Selecting a crystal by net spin moment per atom from a set of films that contain samarium

In this exercise we search among 9 films that contain samarium for one whose net spin moment per atom is 3.100 μB within 0.090 μB. Each candidate is calculated in turn with PBEsol in VASP.

Earlier calculations give the mean nearest-neighbour distance of each candidate, as listed in the table below.

```
candidate,crystal structure,film,mean nearest-neighbour distance (Å)
Sm2TeO2(101),I4/mmm,7.5 Å,2.40
RbSmTe2(11-20),R-3m,4.6 Å,3.16
SmCd(110),CsCl type,5.4 Å,3.19
SmS(001),rock salt,5.7 Å,2.82
Sm2Y(001),–,"8 Å, Sm at the surface",3.52
RbSmS2(11-20),R-3m,6.2 Å,2.83
Sm2SbO2(101),I4/mmm,3.7 Å,2.38
LaSm(0001),–,"12 Å, Sm at the surface",3.64
SmRuSi(100),P4/nmm,4.2 Å,2.50
```

Earlier results for films that contain samarium show that those with a larger mean nearest-neighbour distance mostly have a larger net spin moment per atom, and we use this to guide the choice among the candidates.

For RbSmTe2(11-20), our first candidate, the result is 1.250 μB. We are below the target and therefore move to a larger mean nearest-neighbour distance. For LaSm(0001), at 3.64 Å, we find 3.530 μB. The straight line through the two latest results meets the target at a mean nearest-neighbour distance of about 3.55 Å. Among the remaining crystals Sm2Y(001), with 3.52 Å, is closest, and its result is 4.504 μB. Contrary to our rule of thumb, Sm2Y(001) takes us further from the target. Clearly the mean nearest-neighbour distance does not decide everything, and the search goes on. Since the result is too high, we choose SmCd(110), whose mean nearest-neighbour distance of 3.19 Å is smaller. The calculation gives 3.130 μB. This is the crystal we were looking for, and it took four runs to find it.